To find the strain along [111] under uniaxial stress that gives MgO (rock salt) a minimum direct gap of 4.15 eV within 0.02 eV, I ran a series of PBEsol+D3 calculations with PySCF. The structures used here had previously been relaxed with PBEsol. I could run the calculations only at the following settings: 0, +1, +2 and +3 %.

The first run, at 0 %, gave 4.47 eV. At the extreme setting used first, the result came out too high. This left settings on one side only, and the following run, at +1 %, gave 4.37 eV.

According to a linear estimate, the target lies at about +3.2 %. The run at +3 %, as close to this as the settings allow, gave 4.15 eV. The result meets the target of 4.15 eV within the tolerance, which ended the search after three runs.

For reference, every run mentioned in this article appears in the table below, in the sequence in which it was made.

\begin{tabular}{lr}
\hline
strain (\%) & minimum direct gap (eV) \\
\hline
0 & 4.47 \\
1 & 4.37 \\
3 & 4.15 \\
\hline
\end{tabular}